The target is a net spin moment per atom of 0.656 μB, with a tolerance of 0.080 μB. The candidates are 11 films with (010) faces. The net spin moment per atom comes from PBEsol calculations in VASP 6.6.1, one crystal at a time. Below is the density of states near the Fermi level for every candidate. These values were calculated earlier.

| candidate | crystal structure | film | DOS within 0.2 eV of the Fermi level (states/eV per atom) |
|---|---|---|---|
| CrFeB2(010) | Pmc2_1 | 8.1 Å | 0.69 |
| SrFeCuO3(010) | Amm2 | 3.9 Å | 0.31 |
| VGeSn(010) | Fdd2 | 4.5 Å | 0.79 |
| Fe3CoNiPd(010) | Amm2 | 3.6 Å | 1.10 |
| FeNiB(010) | Ima2 | 10.0 Å | 0.80 |
| FeCoNi(010) | Imm2 | 8.8 Å | 1.19 |
| VMn2CrAs4(010) | – | 12 Å, V at the surface | 0.88 |
| Al6CoNiRu4(010) | Cmmm | 12.4 Å | 0.70 |
| HfTaCrN3(010) | Imm2 | 4.4 Å | 0.33 |
| Fe2Ni(010) | Immm | 5.1 Å | 1.18 |
| FeCo(010) | Cmmm | 16.0 Å | 0.97 |

For films with (010) faces, the density of states near the Fermi level and the net spin moment per atom mostly rise together. Earlier results show this. The choice of the next candidate follows it.

Starting with Fe3CoNiPd(010) gives 1.921 μB. Above the target. The search turns to CrFeB2(010), whose density of states near the Fermi level is 0.69 states/eV per atom, a lower value. Its result is 0.627 μB. The search ends with this crystal, after two runs. Its result is within the tolerance.